# Searching among crystals of space group C2/c for a chosen formation energy

To find a crystal among 11 crystals of space group C2/c whose formation energy is -2.740 eV/atom, within 0.100 eV/atom, we run SevenNet-l3i5 calculations in SevenNet 0.13.0 for one candidate at a time.

Below we list the mean atomic mass of all candidates, which is already known.

| candidate | mean atomic mass (u) |
|---|---|
| Zr2HfN3 | 67.2 |
| Fe4B3 | 36.5 |
| LaYSi2O7 | 36.0 |
| CaGe2O5 | 33.2 |
| CaPb2O5 | 66.8 |
| CaMgSi2O6 | 21.7 |
| GaAuO3 | 62.9 |
| SiO2 | 20.0 |
| TiSiGe | 49.5 |
| Li2TiO3 | 18.3 |
| Sc3InN4 | 38.2 |

The choice is guided by a trend seen in earlier results for crystals of space group C2/c: a higher mean atomic mass mostly comes with a higher formation energy. A first calculation for Sc3InN4 yields a formation energy of -1.381 eV/atom. The result is too high. Following the rule of thumb, we pick Li2TiO3, which has a lower mean atomic mass of 18.3 u, and obtain -2.641 eV/atom. This crystal is the one we were looking for, found after two runs.